The task: find the strain along [0001] under uniaxial stress at which Sc2Al2InN5 (R-3m) has a density of 5.162 g/cm³, to within 0.005 g/cm³. We compute with MACE-MPA-0 in MACE. The set of possible settings consists of -1, 0, +1 and +2 % and nothing in between.

We start at 0 % and obtain 5.126 g/cm³.

We know that stretching a crystal usually lowers its density. With the current value too low, this points to -1 %, which yields 5.159 g/cm³.

This matches the target 5.162 g/cm³ within the tolerance, so no further run is needed. The search uses two runs.